Among 11 crystals that contain tellurium, the search looks for one whose density comes to 4.1 g/cm³, give or take 0.2 g/cm³, calculating candidates one by one with PBEsol in VASP 6.6.1. The following table gives the known mean atomic mass for every candidate.

| candidate | mean atomic mass (u) |
|---|---|
| Mn2AgTe4 (spinel) | 104.02 |
| Cd2Sn2Te3Se (C2/m) | 115.50 |
| La2TeS (P4/mmm) | 109.37 |
| RbYTeO (Pmm2) | 79.49 |
| In5Te3S2 (I4/mmm) | 102.10 |
| NaAg2BiTe4 (I-42m) | 119.76 |
| CdHg2SnTeS3 (I4/mmm) | 107.01 |
| RuTe2 (Pnnm) | 118.76 |
| BeHg2Te2Se (I-4m2) | 124.06 |
| Zn3HgTe2S2 (P3m1) | 89.51 |
| ZnBe3TeO3 (Pm) | 33.50 |

Earlier results for crystals that contain tellurium offer a useful guide: among them, a higher mean atomic mass mostly goes with a higher density. That pattern shapes the choice of which candidate to try.

1. To start with, Zn3HgTe2S2 is calculated and gives 5.9 g/cm³.
2. The value lies above the target. A lower mean atomic mass is needed, and RbYTeO, with 79.49 u, gives 4.0 g/cm³.

That falls inside the tolerance, so this is the crystal the search set out to find.